We want the volume per atom of MgCl2 (rutile) at 22.522 Å³, within 0.060 Å³. Calculations with PBE in VASP 6.6.1 tell us which biaxial strain in the (001) plane achieves this. We treat the settings as a discrete list: -2, -1, 0, +1 and +2 %. A run at any value outside this list is not possible.

We start with -1 % and obtain 22.217 Å³.

So far the result is too low. We know that stretching a crystal usually gives it more volume. This points us to 0 %, and the run there gives 22.489 Å³. This result meets the target within the tolerance, and the search ends.